This record addresses the following question: which of 10 crystals of three elements has a mean nearest-neighbour distance of 2.6818 Å, within 0.0300 Å? The mean nearest-neighbour distance is calculated for one candidate at a time with r2SCAN in VASP 6.6.1. Listed below is the mean atomic mass of each candidate, which is known beforehand.

| candidate | structure | mean atomic mass (u) |
|---|---|---|
| Zn2TeSe | R-3m | 84.33 |
| Ge2SnPb | P-4m2 | 117.79 |
| TaWO4 | Pmmm | 71.46 |
| VSi3C4 | P3m1 | 22.91 |
| TiAlCo2 | P4/mmm | 48.18 |
| LiFeSb | P4/nmm | 61.52 |
| ScBiO4 | I-4 | 52.99 |
| Fe2NiPt | Pmmm | 91.37 |
| Zr6CO | P312 | 71.92 |
| Cd2HgTe3 | P3m1 | 134.70 |

Among crystals of three elements, a higher mean atomic mass has mostly gone with a larger mean nearest-neighbour distance in earlier results, and the search uses this as a guide.

The first candidate is Zr6CO, with a mean nearest-neighbour distance of 2.2786 Å. Since the result is below target, Fe2NiPt is chosen for its higher mean atomic mass of 91.37 u. It gives 2.5116 Å. A linear estimate from the last two results places the target near a mean atomic mass of 105.58 u. The closest remaining candidate is Ge2SnPb, at 117.79 u, which yields 2.6880 Å. Ge2SnPb gives 2.6880 Å, which meets the target of 2.6818 Å, after three runs.